The aim is to find the biaxial strain in the (0001) plane at which the strain normal to the plane of TaMoSe2S2 (P-6m2) equals 0.363 % to within 0.080 %. Calculations were performed with PBE+D3(BJ) in the unnamed code. The computed settings are restricted to -2.4, -1.2, +1.2 and +2.4 %.

Starting at +2.4 %, the calculation gives -0.784 %. The result is too low. The side of the next step is fixed by the fact that a crystal that is stretched in a plane usually gets thinner across it, and the run at -1.2 % gave 0.336 %. The deviation from the target of 0.363 % is within the tolerance, and the search ends after two runs.